To find the biaxial strain in the (11-20) plane at which the minimum optical phonon frequency of AlGaInN3 (P3m1) comes to 116.39 cm⁻¹ (within 0.40 cm⁻¹), I did a series of PBE calculations with VASP. For the setting itself, the options are limited to -1.5, -0.75, 0, +0.75 and +1.5 %.

First I tried +0.75 % and got 104.84 cm⁻¹. It came out too low. To find out which way to go, I ran -0.75 % as well and got 116.15 cm⁻¹. Since that falls inside the tolerance, no further runs were needed. In total it took two runs.